## Candidates for a given ionisation energy among sheets that contain bismuth

Among 12 sheets that contain bismuth, a crystal with an ionisation energy of 6.03 eV, within 0.04 eV, is sought. Candidates are calculated one after the other with PBEsol in the unnamed code.

For each candidate, the mean nearest-neighbour distance has been determined in earlier calculations. These values are collected in the table below.

| candidate | mean nearest-neighbour distance (Å) |
|---|---|
| Bi4Sb2TeS8 | 2.717 |
| BiSbTeS2 | 2.789 |
| Bi4Sb2Te7S2 | 2.905 |
| SnBi2Te4 | 3.079 |
| BiBrO | 2.601 |
| Bi5SbTe8Se | 3.039 |
| Ge3BiSb5Te12 | 2.962 |
| PbBi2Te4 | 3.111 |
| Bi2Sb4Te9 | 3.011 |
| Bi2Sb4Se9 | 2.825 |
| Sn3BiSb5Te12 | 3.039 |
| Pb3Bi2Sb4Te12 | 3.068 |

In choosing candidates, use is made of earlier results for sheets that contain bismuth, in which a lower ionisation energy was mostly found where the mean nearest-neighbour distance was larger. A first calculation was made for Bi2Sb4Te9, giving 5.05 eV. To bring the result up, a candidate with a smaller mean nearest-neighbour distance is needed. The next calculation is for BiSbTeS2, with a mean nearest-neighbour distance of 2.789 Å, and gives 6.01 eV. The result matches the target, 6.03 eV, and this crystal is accepted. The search is completed after two runs.